## Screening crystals that contain iridium for a given density of states near the Fermi level

Among 13 crystals that contain iridium, which one has a density of states near the Fermi level of 1.07 states/eV per atom, within 0.03 states/eV per atom? PBE calculations in CP2K 2026.2 are run for one candidate at a time.

Known mean nearest-neighbour distance, taken from earlier calculations, per candidate:

| candidate | structure | mean nearest-neighbour distance (Å) |
|---|---|---|
| TiIrSi2 | P2_1/m | 2.449 |
| La2Pd3IrSi4 | P4mm | 2.622 |
| Lu2CoIrC2 | Pmmm | 2.055 |
| PdIrGe | P4/nmm | 2.457 |
| CuPtIrRu | P4mm | 2.664 |
| Ti4Au3Ir | P4/mmm | 2.753 |
| LiZn2Ir | Heusler | 2.620 |
| NiIr2Si6 | P-3m1 | 2.417 |
| PdIr3Si2Ge2 | Pm | 2.447 |
| Al3Ir | C2/m | 2.617 |
| IrMoSi | half-Heusler | 2.533 |
| TiNbAl3IrRu4 | Amm2 | 2.588 |
| NbAl2Ir | I-4m2 | 2.747 |

Trend for crystals that contain iridium: larger mean nearest-neighbour distance, mostly higher density of states near the Fermi level. Used to guide the search. Starting with LiZn2Ir gives a density of states near the Fermi level of 0.29 states/eV per atom. Below the target. A larger mean nearest-neighbour distance is needed, so Ti4Au3Ir comes next, with 2.753 Å. Its result is 1.47 states/eV per atom. The last two results, joined by a straight line, point to a mean nearest-neighbour distance of about 2.708 Å. NbAl2Ir, at 2.747 Å, is the closest left. It gives 0.65 states/eV per atom. Status: no match. Expected mean nearest-neighbour distance range: 2.747 Å to 2.753 Å, from the results so far and the search rule. Untried candidates in this range: none. Closest result: Ti4Au3Ir, with 1.47 states/eV per atom.